The task is to find which of 13 crystals of space group I-4 has a Young's modulus of 42.2 GPa, within 2.0 GPa. The Young's modulus is calculated with PET-OMAD-S in UPET, one candidate at a time. Earlier calculations give the volume per atom of every candidate. These values are collected in the following table.

| candidate | volume per atom (Å³) |
|---|---|
| AlGaCu2Te4 | 27.0 |
| CdCuAgGeTe4 | 29.7 |
| InTlTeS4 | 26.0 |
| ZnHgSiS4 | 21.1 |
| Li2CuS2 | 16.1 |
| MgCu2GeSe4 | 22.3 |
| SrCaW2O8 | 13.6 |
| Li2AlBS4 | 17.1 |
| Mg2SiSnN4 | 12.2 |
| GaAgSnS4 | 23.3 |
| AlGaHgTe4 | 31.5 |
| CuAgHgSiSe4 | 23.5 |
| Mg2SiSnAs4 | 25.4 |

The choice is guided by what earlier results show for crystals of space group I-4: a larger volume per atom usually comes with a lower Young's modulus.

The first candidate is Li2AlBS4, whose Young's modulus comes out as 64.0 GPa.

To bring the value down, we move to a larger volume per atom and take ZnHgSiS4, at 21.1 Å³. The calculation gives 57.0 GPa.

A linear estimate from the last two results places the target near a volume per atom of 29.6 Å³. The closest candidate left is CdCuAgGeTe4, with 29.7 Å³. It yields 44.2 GPa.

This crystal satisfies the search, which ends here after three runs.